This section finds the thickness of a hydrogen-capped film with (001) faces at which Ge (P4_32_12) has a band gap of 1.752 eV, within 0.070 eV. The runs use PBE in GPAW 26.7.0. Runs are available only at 3.6, 5.4, 7.2 and 9 Å.

The first setting is 9 Å. It gives 1.315 eV. The opening run used the extreme setting at one end. Its result was too low. So the search moves inward to 7.2 Å. This gives 1.440 eV. The last step went the right way, but not far enough. The next run is at 5.4 Å, further on. It gives 1.776 eV. This meets the target of 1.752 eV within the tolerance. The search is complete.